In this exercise, the biaxial strain in the (0001) plane is varied until the band gap of SiC2 (P3m1) equals 1.190 eV within 0.030 eV. The values are calculated with PBE using VASP. The admissible settings for a run are -3.6, -2.4, -1.2 and 0 %. No other values can be treated.

Starting at 0 %, we obtain 1.301 eV. The first run was made at the extreme setting, and the value obtained is too high. Only settings on one side remain, so -2.4 % is taken next. It gives 1.002 eV. A linear estimate from the last two results places the target near -0.9 %. We therefore run at -1.2 %, the nearest setting available, and obtain 1.169 eV. The result therefore meets the target within the tolerance. In total, three runs were needed.